Targeting a prescribed density of ScAl2GaN4 (P-42m) via the biaxial strain in the (001) plane

We determine the biaxial strain in the (001) plane at which the density of ScAl2GaN4 (P-42m) reaches 4.053 g/cm³ within 0.006 g/cm³, using PET-MAD-S 1.6 calculations in UPET. Calculations are available only at the following settings: -1.6, -0.8, 0, +0.8 and +1.6 %.

At 0 %, the initial calculation yields 4.008 g/cm³. It is known that stretching a crystal usually lowers its density. As the value so far is too low, the search moves to -1.6 %, which gives 4.068 g/cm³.

The results at -1.6 % and 0 % bracket the target. A run at -0.8 %, between them, yields 4.037 g/cm³. The target of 4.053 g/cm³ falls between the results of the adjacent settings -1.6 % and -0.8 %, and neither result lies within the tolerance, so no setting qualifies. The best available is -1.6 %, giving 4.068 g/cm³. Interpolating linearly gives an estimate of about -1.21 %.